Calculations with PBEsol in VASP were used to find the biaxial strain in the (001) plane that brought the density of LaCd2Ru2B (P4/mmm) to 8.439 g/cm³, within 0.020 g/cm³. Only the settings 0, +1.5, +3 and +4.5 % were available for runs.

The first run, at 0 %, gave 8.877 g/cm³.
So far the result was too high. It is known that stretching a crystal usually lowers its density. On that basis +3 % was chosen next. It gave 8.595 g/cm³.
From a straight line through the last two points, the target lay at about +4.7 %. At +4.5 %, the nearest available setting, the result was 8.449 g/cm³.
The run at +4.5 % gave 8.449 g/cm³, which met the target of 8.439 g/cm³. This took three runs.